This section looks for the thickness of a film with (110) faces at which the surface energy of CrAlMo (I4mm) is 2.066 J/m², within 0.002 J/m². All runs use MACE-MPA-0 in MACE 0.3.16. Calculations can be carried out only at the following settings: 4.3, 6.5, 8.7 and 10.8 Å.

The search starts at 8.7 Å, which gives 2.071 J/m². This is too high, and one run does not show which way to go, so a second run is made at 6.5 Å. It gives 2.067 J/m². This meets the target of 2.066 J/m² within the tolerance, and no further runs are needed after two runs.